# Mean nearest-neighbour distance of Ba3BPO7 (P6_3mc) as a function of strain along [0001] under uniaxial stress

This section finds the strain along [0001] under uniaxial stress giving Ba3BPO7 (P6_3mc) a mean nearest-neighbour distance of 1.7826 Å, within 0.0006 Å, using PBE calculations in ABINIT. Runs exist for -1.5, -0.75, 0, +0.75 and +1.5 % only. Other settings are not covered.

The first run, at 0 %, gives 1.7858 Å.
Value so far: too high. Physically, stretching a crystal usually moves its atoms apart. The search therefore moves to -1.5 %, with the result 1.7796 Å.
The last two runs, joined by a straight line, give an estimate of -0.77 %. At -0.75 %, the nearest setting available, the result is 1.7827 Å.
This value meets the target within the tolerance, and the search is finished after three runs.